I looked for the biaxial strain in the (0001) plane at which the density of Sn2SeS3 (R-3m) comes to 4.95 g/cm³, within 0.02 g/cm³, using PBEsol in the unnamed plane-wave code. We can only run the calculations at -2.4, -1.2, 0, +1.2 and +2.4 %.

I started at +2.4 %, which gives 4.59 g/cm³. The value so far is too low. Since stretching a crystal usually lowers its density, the next run was 0 %, which gave 4.76 g/cm³. Drawing a straight line through the last two results puts the target near -2.7 %. I ran the nearest setting, -2.4 %, and got 4.95 g/cm³. This meets the target of 4.95 g/cm³ within the tolerance, and the search stops after three runs.